The question is which of the 9 crystals that contain sulfur reaches a density of 4.7 g/cm³ within 0.1 g/cm³. Each candidate gets its own calculation with r2SCAN+D3(BJ)-ATM in the unnamed code.

Known beforehand is the mean atomic mass of every candidate:

```
candidate	structure	mean atomic mass (u)
Mg2ZnCd2S5	Imm2	49.91
Mg3ZnCd2Se3S3	P31m	58.02
TiSnSe2S2	Pm	64.77
Ga2CuPSeS	C222_1	57.50
As2H2C9S2Cl2	P-1	23.23
WMoSeS3	P3m1	75.82
MgCdS2	I-42d	50.21
GeSn3S8	I-42m	57.10
VW3Se2S6	P3m1	79.40
```

In crystals that contain sulfur, mean atomic mass and density mostly rise together, according to earlier results. So a higher mean atomic mass points to a higher density. This guides the choice.

The first calculation, for GeSn3S8, gives 3.8 g/cm³. That is too low. The next candidate has a higher mean atomic mass. It is TiSnSe2S2, at 64.77 u, and it gives 4.6 g/cm³. This crystal meets the target of 4.7 g/cm³. The search stops here.